Among 13 crystals that contain chromium, the one with a density of states near the Fermi level of 0.829 states/eV per atom, within 0.010 states/eV per atom, is sought. The density of states near the Fermi level is calculated for one candidate at a time, with LDA in Quantum ESPRESSO. For each candidate, mean nearest-neighbour distance has already been calculated. The results are given in the table.

```
candidate	structure	mean nearest-neighbour distance (Å)
CrBC	P-6m2	1.806
Cr3Sn	Pm-3n	2.415
TaVCrC	P-3m1	2.188
CrCoAs	P4/nmm	2.340
CsKCrF6	F-43m	2.066
Nb2Cr2CN	P4mm	2.027
TiTaCrC	P-3m1	2.250
Cr3Ge	Pm-3n	2.311
Ti3Cr3S	Cm	2.275
TaCrWC	P-3m1	2.251
CrWB2	Amm2	2.008
CrN	WC type	1.983
NbCrGe	P3m1	2.498
```

Among crystals that contain chromium, a larger mean nearest-neighbour distance has mostly been found together with a higher density of states near the Fermi level. The choice of candidates is guided by this.

For CrCoAs, taken first, a density of states near the Fermi level of 1.040 states/eV per atom is found. The value is too high. The next candidate, CsKCrF6, has a smaller mean nearest-neighbour distance (2.066 Å). For it, 0.825 states/eV per atom is obtained. This crystal meets the requirement. The search is finished after two runs.